**Reaching a set volume per atom in CaF2 (fluorite) by changing the strain along [111] under uniaxial stress**

Target: a volume per atom of 13.203 Å³ for CaF2 (fluorite), with a tolerance of 0.007 Å³. We vary the strain along [111] under uniaxial stress and calculate each case with PET-OMAD-S in UPET. The available runs are at -2.25, -1.5, -0.75 and 0 % only.

We start at 0 % and get 13.262 Å³. We are too high at the moment. We know that stretching a crystal usually gives it more volume. That points to -1.5 %, which gives 13.190 Å³. The target lies between the results at -1.5 % and 0 %, so we try -0.75 % in between. It gives 13.226 Å³. -1.5 % and -0.75 % are neighbouring settings, and the target of 13.203 Å³ lies between their results. Neither result is within the tolerance, though. The closer one is -1.5 %, at 13.190 Å³. A straight line between the two results reaches 13.203 Å³ at about -1.23 %.

Laid out in one table, in the order they were done, the runs look like this:

```
strain (%),volume per atom (Å³)
0,13.262
-1.5,13.190
-0.75,13.226
```